Out of 15 films that contain strontium, the aim was to find one with a surface energy of 2.1 J/m², allowing 0.1 J/m². Candidates were calculated one after another with PET-OMAD-S in UPET.

From earlier calculations, the mean nearest-neighbour distance was available for all candidates, as shown here.

```
candidate         crystal structure    film  mean nearest-neighbour distance (Å)
SrPt2Si(11-20)               P6_222   4.1 Å                                2.432
SrB6(311)                     Pm-3m   3.8 Å                                1.824
BaSrSi4(100)                  I-4m2   4.5 Å                                2.607
SrMg2N2(11-20)                P-3m1   7.3 Å                                2.171
SrCaTeS(11-20)                  R3m   6.6 Å                                2.877
CsSrBr3(100)                   Pnma   4.2 Å                                3.031
Sr2ZrTiO6(100)                 I4/m  11.2 Å                                2.041
SrLiSb(010)                    Pnma   7.1 Å                                2.907
SrAl2InSb(11-20)               P3m1   9.0 Å                                2.858
SrAl2Si2(11-20)               P-3m1  10.4 Å                                2.607
SrCaSi(100)                    Pnma   8.1 Å                                3.089
SrSnP(100)                   P4/nmm   4.3 Å                                2.586
Sr2PdO3(001)                   Immm  12.7 Å                                2.163
SrCl2(010)                     Pnnm  16.6 Å                                2.837
BaSrPI(11-20)                   R3m   9.2 Å                                3.038
```

Among films that contain strontium, earlier results showed that the surface energy was mostly lower where the mean nearest-neighbour distance was larger. The search followed this trend.

1. Starting with Sr2ZrTiO6(100), we found a surface energy of 1.1 J/m².
2. Since the value was below the target, the search moved to a smaller mean nearest-neighbour distance with SrB6(311), at 1.824 Å, which gave 2.1 J/m².

This crystal fell within the tolerance, so the search was complete after two runs.